Finding the right strain along [100] under uniaxial stress for a chosen volume per atom in BaSrIrO4 (I4mm)

For BaSrIrO4 (I4mm), the aim is a volume per atom of 14.909 Å³, within 0.010 Å³. The question is what strain along [100] under uniaxial stress gets there, and MACE-MPA-0 calculations in MACE 0.3.16 answer it. The calculations can only be run at a fixed set of settings: -4.5, -3, -1.5 and 0 %.

To begin with, a calculation at 0 % yields 15.111 Å³.

It is well established that stretching a crystal usually gives it more volume. Given that the current value is too high, −3 % is the natural next choice, and it yields 14.943 Å³.

The last step went the right way but not far enough, so the next run goes further, to −4.5 %. It gives 14.868 Å³.

The two neighbouring settings −4.5 % and −3 % straddle the target of 14.909 Å³, but neither result is close enough to count. The smaller miss belongs to −3 %, with 14.943 Å³. Joining the two results with a straight line puts the target at about −3.7 %.